**Searching point defects in crystals that contain aluminium for a target defect formation energy**

Among 13 point defects in crystals that contain aluminium, we seek one whose defect formation energy equals 3.4 eV within 0.3 eV. The defect formation energy is computed with MACE-MPA-0 in MACE, for a single candidate per run. The table below lists the maximum shift of a host atom of each candidate, known from earlier calculations.

\begin{tabular}{lrrr}
\hline
candidate & crystal structure & defect & max. shift of a host atom (Å) \\
\hline
Al3AsN2 & Imm2 & As-on-N antisite, cell of 30 atoms & 0.49 \\
AlGa2N3 & Cmc2\_1 & N vacancy (site 3 of 3), cell of 23 atoms & 0.18 \\
GaAl3N4 & R-3m & O interstitial, cell of 33 atoms & 0.69 \\
YSc2AlN4 & R3m & Sc vacancy (site 2 of 2), cell of 31 atoms & 0.15 \\
ZrAl6W & C2/m & Zr-on-Al antisite (next to 8 Al, 2 W and 2 Zr), +1\% biaxial strain in the (001) plane, cell of 24 atoms & 0.19 \\
Al3In & R-3m & In-on-Al antisite, −1.5\% biaxial strain in the (111) plane, cell of 36 atoms & 0.13 \\
AlGa4AsP4 & Cm & Ga vacancy (site 3 of 4), cell of 29 atoms & 0.13 \\
TiAl2 & Pmmn & Al-on-Ti antisite, cell of 24 atoms & 0.06 \\
Sc2AlGaO6 & R3 & Sc vacancy (site 2 of 2), cell of 39 atoms & 0.28 \\
MgAlGaO4 & Imma & Al-on-Mg antisite, cell of 28 atoms & 0.14 \\
AlGaAsN & R3m & N vacancy, cell of 27 atoms & 1.16 \\
Al5InAs5P & Cm & As vacancy (site 1 of 5), cell of 35 atoms & 0.86 \\
Al3NiRu & I4mm & Ru-on-Ni antisite, cell of 25 atoms & 0.05 \\
\hline
\end{tabular}

Earlier results for point defects in crystals that contain aluminium show that those with a larger maximum shift of a host atom mostly have a higher defect formation energy. This guides the choice of the next candidate.

We begin with the Zr-on-Al antisite in ZrAl6W. Result: 0.8 eV. That is too low, so a crystal with a larger maximum shift of a host atom is next: the As-on-N antisite in Al3AsN2, with a maximum shift of a host atom of 0.49 Å. It gives 3.5 eV. This value matches the target of 3.4 eV, so the crystal is the one sought, and we stop here.